Search over biaxial strain in the (0001) plane for MoS2 (R3m). Target mean nearest-neighbour distance: 2.3771 Å within 0.0008 Å. Each run is an LDA calculation in GPAW 26.7.0. The available settings are 0, +0.75, +1.5 and +2.25 %. No others can be run.

First setting +1.5 %. The value comes out as 2.3877 Å. The result is too high. From physics, stretching a crystal usually moves its atoms apart. That points to +0.75 % as the next setting. +0.75 % gives 2.3825 Å. The last two points on a straight line give about -0.03 % for the target. The run goes to 0 %, the nearest option, and gives 2.3774 Å. This is within the tolerance. The search ends here.